**Finding the strain along [010] under uniaxial stress at which SiGe5N8 (Pm) has a desired mean nearest-neighbour distance**

Using Quantum ESPRESSO 7.5 with PBEsol, we searched for the strain along [010] under uniaxial stress that brought the mean nearest-neighbour distance of SiGe5N8 (Pm) to 1.8107 Å, within a tolerance of 0.0004 Å. Only the settings -1, -0.5, 0, +0.5 and +1 % were available for the calculations.

The starting point was +0.5 %, with a result of 1.8093 Å.

The value obtained so far was too low. Since stretching a crystal usually moves its atoms apart, the search moved to +1 %, which gave 1.8109 Å.

This value fell within the tolerance, so the search was concluded after two runs.